Which of 14 crystals of two elements has a longitudinal speed of sound of 5.60 km/s, within 0.20 km/s? The search answers this by calculating one candidate at a time with MS2 in GPAW 26.7.0.

Each candidate appears below with its known mean atomic mass.

```
candidate             mean atomic mass (u)
CeS (rock salt)                         86
GaSb (zinc blende)                      96
CdSe (wurtzite)                         96
TaC (rock salt)                         96
GeS (rock salt)                         52
AgCl (rock salt)                        72
LaS (rock salt)                         85
MgO (rock salt)                         20
Mg2Ge (antifluorite)                    40
PbS (rock salt)                        120
GaAs (zinc blende)                      72
NiO (rock salt)                         37
CdTe (wurtzite)                        120
Mg2Sn (antifluorite)                    56
```

Within crystals of two elements, the longitudinal speed of sound is mostly lower where the mean atomic mass is higher. This rule from earlier results directs the search.

Mg2Ge is calculated first. It gives 6.11 km/s. The value is above the target. The next candidate should have a higher mean atomic mass. GeS has 52 u, and it gives 5.58 km/s. The target of 5.60 km/s is reached within the tolerance. This crystal is the answer, found after two runs.